### How the share of Be replaced by Mn must be set to reach the wanted maximum atomic spin moment in BeSe (zinc blende)

Task: determine the share of Be replaced by Mn for which the maximum atomic spin moment of BeSe (zinc blende) equals 4.26 μB to within 0.01 μB, using PBEsol calculations in GPAW 26.7.0. All structures were first relaxed using r2SCAN. Restrict the search to 25, 50, 75 and 100 %, since these are the only settings at which runs can be carried out.

A first calculation at 50 % yields 4.22 μB.

The result is too low. To find the direction a second run is needed: at 100 % it gives 4.28 μB.

A straight line through the last two runs reaches the target at about 83 %. The nearest available setting is 75 %, which gives 4.26 μB.

This is within the tolerance of the target, so the search ends here.